Search for the pressure that gives AlIn2Sb2As (Imm2) a target band gap

At which pressure does AlIn2Sb2As (Imm2) have a band gap of 0.859 eV? A deviation of up to 0.020 eV is accepted. The search uses r2SCAN calculations run in GPAW. Only the settings 0, 1.5, 3 and 4.5 GPa are available for runs.

At 0 GPa, the first run gives 0.473 eV. The first run used a setting at one end of the range. Its result was too low. Only settings on one side now remain. The next run uses 3 GPa. It gives 0.742 eV. A straight line through the last two runs reaches the target at about 4.3 GPa. The nearest available setting is 4.5 GPa. It gives 0.851 eV. This lies within the tolerance. The search ends after three runs.